# Steering SiO2 (Ima2) towards a target volume per atom through the biaxial strain in the (100) plane

Our target is a volume per atom of 18.408 Å³ for SiO2 (Ima2), within 0.020 Å³, and the setting to vary is the biaxial strain in the (100) plane. Each run is a PET-OMat-S calculation in UPET. The calculations can only be run at a fixed set of settings, however: -2.25, -1.5, -0.75 and 0 %.

Starting at -1.5 %, we obtain 18.129 Å³. At this point the value is too low. It is well established that stretching a crystal usually gives it more volume, so -0.75 % is the sensible next step. It gives 18.294 Å³. A straight line through the last two runs reaches the target at about -0.23 %. The nearest available setting is 0 %, which gives 18.418 Å³. That lies within the tolerance, and no further runs are needed.

Here, for completeness, are all the calculations in the order they were done.

```
strain (%)  volume per atom (Å³)
-1.5                      18.129
-0.75                     18.294
0                         18.418
```